Biaxial strain in the (10-10) plane required for a given density of LiMoN2 (R3m)

At which biaxial strain in the (10-10) plane does the density of LiMoN2 (R3m) come to 5.681 g/cm³, within 0.010 g/cm³? Calculations with PBE, performed in Quantum ESPRESSO 7.5, are used to answer this. Only the following settings can be evaluated: -1, 0, +1 and +2 %.

At 0 %, the initial run gives 5.586 g/cm³.
The value so far is too low. Since stretching a crystal usually lowers its density, the next run uses -1 %, which gives 5.675 g/cm³.
The result agrees with the target of 5.681 g/cm³ within the tolerance, so no further runs are needed.